For Ni (fcc), the pressure was sought at which the mean nearest-neighbour distance equalled 2.457 Å to within 0.002 Å. The mean nearest-neighbour distance was calculated with SevenNet-0 using SevenNet 0.13.0. The calculations were restricted to 0, 3, 6 and 12 GPa, and no other settings were available.

Starting at 0 GPa, the calculation gave a value of 2.478 Å. The current value was too high, and because pressure usually brings the atoms closer together, the search turned to the side this implied. At 3 GPa the result was 2.467 Å.

A straight line through the last two results reached the target at about 5.7 GPa. The nearest available setting was 6 GPa, which gave 2.457 Å. This value satisfied the tolerance set for the target, and the search finished after three runs in total.